# Finding the strain along [110] under uniaxial stress that gives KNaNiF4 (I4mm) the wanted transverse strain

At which strain along [110] under uniaxial stress does the transverse strain of KNaNiF4 (I4mm) reach -0.6 %, within 0.1 %? We answer this with PET-OMat-S+D3(BJ) calculations in UPET. The workflow accepts only -2, -1, +1 and +2 % as settings, so the answer has to come from this list.

At +1 %, the first calculation yields -0.3 %. The current value is too high. Physics tells us that a crystal that is stretched in one direction usually shrinks across it. On that basis we pick +2 % next and get -0.6 %. That is within the tolerance, so no further runs are needed.